**Crystals of two elements: screening by mean nearest-neighbour distance**

This entry searches 12 crystals of two elements for a mean nearest-neighbour distance of 2.4727 Å within 0.0400 Å. Each candidate is calculated in turn with r2SCAN+D3(BJ) in VASP.

For every candidate the mean atomic mass is available beforehand:

```
candidate    structure  mean atomic mass (u)
SbI3               R-3                 125.6
AsS        zinc blende                  53.5
InBr3             C2/m                  88.6
SnPb            P4/mmm                 163.0
Ba2C              R-3m                  95.6
Li2O             Pn-3m                  10.0
HgI2          P4_2/nmc                 151.5
VSe2               R3m                  69.6
SrGe2        CdI2 type                  77.6
NbSe2         P6_3/mmc                  83.6
WSe2               R3m                 113.9
MoO2            rutile                  42.6
```

Earlier results for crystals of two elements show that those with a higher mean atomic mass mostly have a larger mean nearest-neighbour distance. This trend guides the choice of candidates, and it applies only to crystals of two elements. The search begins with SbI3, whose mean nearest-neighbour distance comes out at 3.0016 Å. The result exceeds the target. Next is VSe2, whose mean atomic mass is lower at 69.6 u, and it gives 2.4895 Å. The search stops here, since this crystal meets the target. Total: two runs.